# Looking through films with (001) faces that contain oxygen for the right ionisation energy

Which of 11 films with (001) faces that contain oxygen has an ionisation energy of 7.148 eV, to within 0.090 eV? We calculate the ionisation energy for one candidate at a time, using r2SCAN+rVV10 in the unnamed code. Before we begin, it helps to look at the mean nearest-neighbour distance of each candidate, known from earlier calculations.

| candidate | crystal structure | film | mean nearest-neighbour distance (Å) |
|---|---|---|---|
| MgO(001) | rock salt | 12.6 Å | 2.09 |
| ZnGeO3(001) | Pnma | 10.0 Å | 1.90 |
| MoPbO4(001) | I4_1/a | 12.0 Å | 1.89 |
| ZnMoO4(001) | P2/c | 4.9 Å | 1.79 |
| NbNiO4(001) | P2/c | 9.9 Å | 1.86 |
| BaMoO4(001) | I4_1/a | 9.5 Å | 1.93 |
| TaInO4(001) | P2/c | 10.4 Å | 1.93 |
| BeO(001) | P4_2/mnm | 12.1 Å | 1.59 |
| CdO(001) | rock salt | 4.7 Å | 2.34 |
| ZrSiO4(001) | I4_1/a | 10.5 Å | 1.73 |
| TiO2(001) | I4_1/amd | 7.2 Å | 1.93 |

Among films with (001) faces that contain oxygen, a larger mean nearest-neighbour distance has mostly gone with a lower ionisation energy in earlier results, and this helps us decide what to try next.

Our first calculation is for BeO(001), and it gives 7.299 eV.

Since the value is too high, we look for a larger mean nearest-neighbour distance. ZrSiO4(001) has 1.73 Å, and its result is 7.731 eV.

Against the rule of thumb, ZrSiO4(001) takes us further from the target. This shows that mean nearest-neighbour distance is not the only thing that matters, but we continue. We are above the target, so we go to NbNiO4(001), whose mean nearest-neighbour distance is larger at 1.86 Å. This gives 7.574 eV.

That is too high, so we pick a crystal with a larger mean nearest-neighbour distance: BaMoO4(001), whose mean nearest-neighbour distance is 1.93 Å. It gives 7.186 eV.

That falls within the tolerance, so the search among the crystals is complete.